# Determination of the pressure that sets the lattice parameter a of PbO2 (rutile)

This search looks for the pressure that gives PbO2 (rutile) a lattice parameter a of 4.90 Å, allowing 0.01 Å. All runs are done in VASP with r2SCAN. For this search, runs are limited to 0, 1.5, 3 and 6 GPa.

The search starts at 0 GPa, which gives 4.99 Å. 1.5 GPa is chosen next because the value so far is too high and pressure usually shortens the lattice parameters. It gives 4.97 Å. By a linear estimate through the last two points, the target lies at about 6.7 GPa. The next run uses 6 GPa and yields 4.90 Å. The result matches 4.90 Å within the tolerance. The search ends here.